# Searching among crystals of space group P4_2/mmc that contain oxygen for a crystal with a chosen volume per atom

Target for this search: a volume per atom of 14.674 Å³, within 0.100 Å³, among 15 crystals of space group P4_2/mmc that contain oxygen. Candidates are calculated in turn with MACE-MPA-0 in MACE.

Known values of mean atomic mass for the candidates are collected below.

| candidate | mean atomic mass (u) |
|---|---|
| KSrZrNbO6 | 41 |
| BaSrHfTiO6 | 55 |
| BaSrZrHfO6 | 59 |
| PdO | 61 |
| BaSrZrTiO6 | 46 |
| BaSrZrSnO6 | 53 |
| BaCaLuAsO6 | 52 |
| LaNbAlPbO6 | 56 |
| BaSrZrPbO6 | 62 |
| BaZrNbPbO6 | 62 |
| SrTiSnPbO6 | 56 |
| LaTiAlPbO6 | 52 |
| AgO | 62 |
| BaSrHfPbO6 | 71 |
| BaSrHfNbO6 | 59 |

Guiding the choice is a rule from earlier results for crystals of space group P4_2/mmc that contain oxygen: a higher mean atomic mass mostly comes with a larger volume per atom.

For the first candidate, PdO, the volume per atom comes out at 12.977 Å³.

Too low. Next is BaSrHfPbO6, whose mean atomic mass of 71 u is higher, with a result of 15.255 Å³.

Since the result is above the target, BaZrNbPbO6 is chosen next for its lower mean atomic mass of 62 u. Its result is 14.657 Å³.

Being within the tolerance, this crystal concludes the search.